Runs with PBE in CP2K 2026.2 search for the biaxial strain in the (0001) plane that brings the mean nearest-neighbour distance of Zr2Hf2CN2 (R3m) to 2.269 Å, within 0.001 Å. Runs are possible only at -0.75, 0, +0.75 and +1.5 %.

A first calculation at +1.5 % returns 2.280 Å. So far the result is too high, and stretching a crystal usually moves its atoms apart. That points to 0 %, which gives 2.267 Å. With the target bracketed by 0 % and +1.5 %, +0.75 % is tried next. Result: 2.273 Å. No setting hits the target. 0 % and +0.75 % are neighbours, and 2.269 Å lies between their results, but neither result is within the tolerance. Closest is 0 %, with 2.267 Å. A straight line between the two reaches 2.269 Å at about +0.25 %.